**Searching crystals of space group P3m1 for a target effective electron mass**

We look for a crystal with an effective electron mass of 0.06 mₑ, allowing 0.01 mₑ, among 13 crystals of space group P3m1. One candidate at a time is calculated with PBEsol in the unnamed plane-wave code.

Earlier calculations give the minimum direct gap for every candidate, as listed below.

| candidate | minimum direct gap (eV) |
|---|---|
| Zn5CdSe2S4 | 1.338 |
| YGaInN3 | 1.407 |
| MgCd5Te3Se3 | 0.350 |
| Zn3CdSeS3 | 1.316 |
| MgPb5Te3Se3 | 1.080 |
| Pb3TeSeS | 0.355 |
| Al2GaB3N6 | 3.580 |
| AlInBN3 | 1.048 |
| Mg2ZnCdTe4 | 1.116 |
| SnC | 0.848 |
| KLuZnH6 | 1.382 |
| AlGa2In3P6 | 0.627 |
| RbGaSbH | 0.705 |

To choose among the candidates, we use what earlier results for crystals of space group P3m1 show: a larger minimum direct gap mostly comes with a larger effective electron mass.

The first calculation, for SnC, gives an effective electron mass of 0.09 mₑ. Because this is too high, we try RbGaSbH, which has a smaller minimum direct gap (0.705 eV), and obtain 0.06 mₑ. This crystal meets the target of 0.06 mₑ, and the search stops after two runs.